Using the unnamed code with PBE, a series of runs is made to locate the thickness of a film with (11-20) faces at which the mean nearest-neighbour distance of NbN (NiAs type) matches 2.1224 Å to within 0.0040 Å. The set of permitted settings is limited to 4.5, 6, 7.5 and 8.9 Å, and any run must use one of these.

The search begins at 4.5 Å, where the value is 2.0376 Å. Next is 6 Å, which gives 2.0768 Å. It was chosen because the first run, at an extreme of the range, gave a value below the target, so only one side of the range was left to search.

Continuing in the same direction, since the last step did not go far enough, a run at 8.9 Å gives 2.1211 Å. This falls within tolerance, so the search is complete after three runs.